Which of 12 crystals that contain lithium has a band gap of 1.35 eV, within 0.20 eV? To find out, we calculate the band gap with optB88-vdW in CP2K, one candidate at a time. Before these calculations, the structures had been relaxed with another method, PBEsol. Here are the candidates with their mean atomic mass, which is known in advance.

| candidate | mean atomic mass (u) |
|---|---|
| LiAlO2 (P4_12_12) | 16.5 |
| LiMgPt4 (P-6) | 135.3 |
| LiGaS2 (Pna2_1) | 35.2 |
| Li2AlGaTe4 (I-4) | 77.6 |
| Li3PdPt6 (Pm) | 129.8 |
| Li4TiS4 (I-42m) | 22.7 |
| Li2HF (C2/m) | 8.5 |
| Li2CO3 (C2/c) | 12.3 |
| Li6HS2I (C2) | 23.4 |
| LiPd3Pt6 (Pm) | 149.7 |
| Li3P (P6/mmm) | 12.9 |
| LiNbO3 (R3c) | 29.6 |

Among crystals that contain lithium, earlier results show that the band gap is mostly smaller when the mean atomic mass is higher. This guided which candidate we tried.

1. The first candidate is LiGaS2, and its band gap comes out as 2.89 eV.
2. That lies above the target, so we move to Li2AlGaTe4, which has a higher mean atomic mass of 77.6 u. The calculation gives 1.85 eV.
3. The result is above the target. Following the rule of thumb, we turn to a higher mean atomic mass and try Li3PdPt6 (129.8 u), which gives 0.00 eV.

After three runs, the search ends without a match. The results so far and the rule that guided the search indicate that the crystal we want should have a mean atomic mass between 77.6 u and 129.8 u. None of the candidates left untried falls in that range, however. The closest result came from Li2AlGaTe4, at 1.85 eV.